## Finding the pressure that gives Ni3Pt (P2/m) a chosen density

The question here is at which pressure the density of Ni3Pt (P2/m) reaches 13.06 g/cm³, within 0.03 g/cm³. I answered it with PBE calculations in VASP. The calculations can only be done at 0, 4, 8 and 12 GPa.

The first run, at 8 GPa, gives 12.85 g/cm³. So far the result is too low. Since pressure raises the density, the next setting should be 12 GPa. The run with 12 GPa gives 13.07 g/cm³.

The result matches 13.06 g/cm³ within the tolerance. So the search stops after two runs. Interpolation between the runs suggests that 13.06 g/cm³ is reached exactly at about 11.82 GPa.